**Thickness of a film with (100) faces needed for a given surface energy in Zr2N (rutile)**

Target for Zr2N (rutile): surface energy of 2.620 J/m², tolerance 0.007 J/m². The setting varied is thickness of a film with (100) faces. Calculations use PBEsol in SIESTA. The available settings are 5.4, 8.1, 10.7 and 13.4 Å, and no others can be run.

Starting at 8.1 Å: 2.696 J/m². The value is above target. To find the direction, a second run at 5.4 Å gives 2.622 J/m². Close enough to the target of 2.620 J/m². Search finished.